Here's a search through 11 crystals of space group P4/mmm that contain oxygen for a lattice parameter a of 4.1073 Å (tolerance 0.0100 Å). Each lattice parameter a is a revTPSS calculation in VASP, done one candidate at a time. The mean atomic mass is already known for every candidate:

| candidate | mean atomic mass (u) |
|---|---|
| KLaHf2O6 | 63 |
| SrCaO2 | 40 |
| HfSnPb2O6 | 81 |
| Ba2TaAlO6 | 58 |
| Ca2TaAlO6 | 38 |
| Mg2TaAlO6 | 35 |
| Mg2ZrTiO6 | 28 |
| TiSnPb2O6 | 68 |
| ScTaPb2O6 | 74 |
| KLaZr2O6 | 46 |
| KLaTi2O6 | 37 |

Among crystals of space group P4/mmm that contain oxygen, the earlier data show mean atomic mass and lattice parameter a mostly rising together: a higher mean atomic mass usually means a larger lattice parameter a. The choice of candidates follows that.

The first calculation is for KLaTi2O6. It gives 3.9193 Å. Since the result is below the target, I picked a crystal with a higher mean atomic mass, Ba2TaAlO6 with 58 u, and got 4.0152 Å. The linear estimate from the last two results is a mean atomic mass of about 78 u. HfSnPb2O6 comes closest among those left, with 81 u, and gives 4.1097 Å. This one meets the target of 4.1073 Å, so the search ends here after three runs.